From 12 crystals that contain ruthenium, a crystal is to be identified whose mean nearest-neighbour distance is 2.40 Å, within 0.03 Å. The mean nearest-neighbour distance is obtained one candidate at a time from PBE calculations in SIESTA.

The table below lists the mean atomic mass of each candidate, which is already known.

```
candidate   structure  mean atomic mass (u)
CoRu             Cmmm                  80.0
Sr2ZrRuO6      P4/mcc                  46.4
Ni2PdRuGe4         Pm                  76.9
TiIr2RuO8        Pmmm                  55.1
CoNi2RuGe4         Pm                  71.0
IrRu             R-3m                 146.6
PtRu2       CdI2 type                 132.4
CuRuW2         I4/mmm                 133.1
PdRuSi2        P2_1/m                  65.9
Al2CuRu        P4/mmm                  54.6
RhRu             P2/m                 102.0
AlRuBi2O6      P4/mmm                  64.2
```

Earlier results for crystals that contain ruthenium show that those with a higher mean atomic mass mostly have a larger mean nearest-neighbour distance. This guides the choice of candidates. The first candidate is CuRuW2, whose mean nearest-neighbour distance comes out as 2.72 Å. As the value exceeds the target, the next candidate should have a lower mean atomic mass. This is CoRu, at 80.0 u, which gives 2.55 Å. To lower the result, the search moves to a lower mean atomic mass: TiIr2RuO8, with 55.1 u, gives 1.97 Å. The last two results, joined by a straight line, point to a mean atomic mass of about 73.6 u. The nearest candidate left is CoNi2RuGe4 (71.0 u), which gives 2.40 Å. The result matches the target of 2.40 Å within the tolerance, so this crystal is the one looked for, found after four runs.